Which biaxial strain in the (010) plane gives TiO2 (Pbca) the density we want

Here's the question. At what biaxial strain in the (010) plane does the density of TiO2 (Pbca) reach 4.08 g/cm³, within 0.01 g/cm³? We answer it with PBE calculations in Quantum ESPRESSO. The choices are -0.8, 0, +0.8 and +1.6 %. Those are the only settings we can run.

First run: 0 %. Result: 4.04 g/cm³. The last value was too low. We know stretching a crystal usually lowers its density. That tells us the side to search. -0.8 % is next, and it gives 4.07 g/cm³. Close enough to 4.08 g/cm³. We can stop.